# Search for a target minimum direct gap among crystals of space group I-42d

From a set of 12 crystals of space group I-42d, a crystal with a minimum direct gap of 2.179 eV, within 0.100 eV, is to be found. For this, PBE0@PBE calculations in GPAW are carried out on one candidate after another. The geometries were not optimized with the present method. They had been relaxed with PBEsol in advance.

The candidates are listed below together with their mean atomic mass, which is known in advance.

| candidate | mean atomic mass (u) |
|---|---|
| LiInTe2 | 94.2 |
| ZnGeP2 | 50.0 |
| SiO2 | 20.0 |
| AgInTe2 | 119.5 |
| MgSnAs2 | 73.2 |
| SiTe2 | 94.4 |
| ZnSnP2 | 61.5 |
| ZnSiP2 | 38.9 |
| MgSiP2 | 28.6 |
| AlInAs2 | 72.9 |
| SiS2 | 30.7 |
| ZnSiAs2 | 60.8 |

In earlier results for crystals of space group I-42d, the mean atomic masses and minimum direct gaps mostly move in opposite directions: a higher mean atomic mass goes with a smaller minimum direct gap. The search draws on this.

The search starts with SiS2, for which the calculation gives 4.798 eV. To bring the result down, a candidate with a higher mean atomic mass is needed. The next calculation is for MgSnAs2, with a mean atomic mass of 73.2 u, and gives 1.765 eV. From the last two results, a straight line gives a mean atomic mass of about 67.4 u as the estimate for the target. The candidate closest to it among those remaining is AlInAs2 (72.9 u), for which the calculation gives 2.121 eV. The result matches the target of 2.179 eV within the tolerance, so this crystal is the one sought, found after three runs.